### Identification of a crystal with the required band gap among crystals of space group Cm that contain selenium

Sought is the crystal among 11 crystals of space group Cm that contain selenium with a band gap of 0.84 eV, within 0.05 eV. The band gap is calculated one candidate at a time with PBE in Quantum ESPRESSO 7.5. The formation energy of each candidate is known from earlier calculations and is listed below.

| candidate | formation energy (eV/atom) |
|---|---|
| MnZn5Te4Se2 | -0.4772 |
| Ti2Tl2AsPSe10 | -0.5380 |
| Li3PSeS3 | -0.8989 |
| Ge3TeSeS | -0.1577 |
| Cd4Se3S | -0.6195 |
| Zn5Cd3Se3S5 | -0.6925 |
| Zn4TeSeS2 | -0.6621 |
| Mg5Cd3Se3S5 | -1.0868 |
| Mg5MnTe4Se2 | -0.8658 |
| Cs3KSe6 | -0.8242 |
| Zn6Se5S | -0.7135 |

For crystals of space group Cm that contain selenium, earlier calculations indicate that the band gap is mostly smaller where the formation energy is higher. Candidates are selected with this in mind. For Mg5MnTe4Se2, the first candidate, the band gap comes out as 1.74 eV. Too high. A higher formation energy is chosen next, that of MnZn5Te4Se2 (-0.4772 eV/atom), which yields 0.89 eV. The target of 0.84 eV is met by MnZn5Te4Se2 at 0.89 eV after two runs.